We searched 8 crystals of space group Pmmm for one with a density of 3.230 g/cm³, within 0.200 g/cm³, calculating the density of each candidate in turn with PBE in VASP. For all candidates, the mean atomic mass was available in advance, as listed in the following table.

| candidate | mean atomic mass (u) |
|---|---|
| Hf2H3 | 72.0 |
| GaInO2 | 54.1 |
| TiAl3 | 32.2 |
| MgCd3O4 | 53.2 |
| Mg2C | 20.2 |
| SiB5 | 13.7 |
| CsNaP2 | 54.5 |
| TiHO | 21.6 |

We used a trend seen in earlier results for crystals of space group Pmmm: a higher mean atomic mass mostly went with a higher density.

1. We started with GaInO2, which gave 5.508 g/cm³.
2. The result was above the target, and we moved to a lower mean atomic mass with TiAl3 (32.2 u), which gave 3.272 g/cm³.

That result matched 3.230 g/cm³ within the tolerance, so the search stopped after two runs.